# Adjustment of biaxial strain in the (010) plane to meet a strain normal to the plane specification for Nb2O5 (Pmm2)

The task is to locate the biaxial strain in the (010) plane at which Nb2O5 (Pmm2) reaches a strain normal to the plane of 1.0 %, with a tolerance of 0.1 %. Calculations were done with PET-OMat-S in UPET. Only the following settings can be checked: -1.6, -0.8, +0.8 and +1.6 %.

At -0.8 %, the starting point, the result is 0.5 %. Current result: too low. It is known that a crystal that is stretched in a plane usually gets thinner across it. That points to -1.6 %, which gives 1.0 %. Since this is within tolerance, the search ends after two runs.